Among 10 crystals of space group Pm, one with an effective electron mass of 0.156 mₑ to within 0.020 mₑ is sought. Each candidate in turn is calculated with r2SCAN+D3(BJ) in VASP 6.6.1. For each candidate the minimum direct gap is already known from earlier work of this kind and appears in the table that follows.

```
candidate    minimum direct gap (eV)
Bi2Sb2Te5Se                      0.5
Ga8Se7S                          1.5
Au2C2SN2O                        2.2
ZnSn5O6                          1.9
Ga3In5Se5S3                      1.1
MoSeS                            1.2
W2Mo2TeSe7                       1.2
In4Se3S                          0.9
WSeS                             1.4
In8Te3Se3S2                      0.7
```

Earlier results for crystals of space group Pm show that those with a larger minimum direct gap mostly have a larger effective electron mass. This relation guides the choice among the candidates.

In4Se3S is taken first, with a result of 0.131 mₑ. To raise the value, a crystal with a larger minimum direct gap is needed. Ga3In5Se5S3, with 1.1 eV, gives 0.164 mₑ. It is thus the crystal that was looked for.